### Screening of crystals of space group Pnc2 that contain oxygen by static permittivity

We search 8 crystals of space group Pnc2 that contain oxygen for a static permittivity of 28.55, within 0.80, calculating one candidate at a time with PBE in VASP. The table below lists the band gap of each candidate from earlier calculations.

```
candidate  band gap (eV)
HfTiO4              3.10
HfGeO4              3.04
SiGeO4              2.93
TiSiO4              2.20
ZrTiO4              3.11
TiGeO4              2.38
SnSiO4              2.08
TiSnO4              2.83
```

Among crystals of space group Pnc2 that contain oxygen, a larger band gap has mostly gone with a higher static permittivity in earlier results, and the search uses this as a guide.

The search begins with ZrTiO4. Its static permittivity is 40.93.

The result exceeds the target. The next candidate therefore has a smaller band gap: TiGeO4 (2.38 eV), which gives 28.22.

This crystal meets the target of 28.55 within the tolerance, and the search stops.